**Finding the biaxial strain in the (110) plane at which InAs (zinc blende) reaches a target mean nearest-neighbour distance**

This search varies the biaxial strain in the (110) plane for InAs (zinc blende) until its mean nearest-neighbour distance comes within 0.001 Å of 2.681 Å. Each run uses SevenNet-l3i5 in SevenNet. Runs are possible only at 0, +0.75, +1.5 and +2.25 %.

We start at +2.25 % and get 2.692 Å. The current result is too high. It is known that stretching a crystal usually moves its atoms apart. This points to +0.75 %, which gives 2.684 Å. The linear estimate from the last two runs is about +0.19 %. We run at 0 %, the closest available setting, and get 2.681 Å. The value falls within the tolerance. No further run is needed.

Here are the runs, listed in the order in which they were carried out.

<table>
<tr><th>strain (%)</th><th>mean nearest-neighbour distance (Å)</th></tr>
<tr><td>2.25</td><td>2.692</td></tr>
<tr><td>0.75</td><td>2.684</td></tr>
<tr><td>0</td><td>2.681</td></tr>
</table>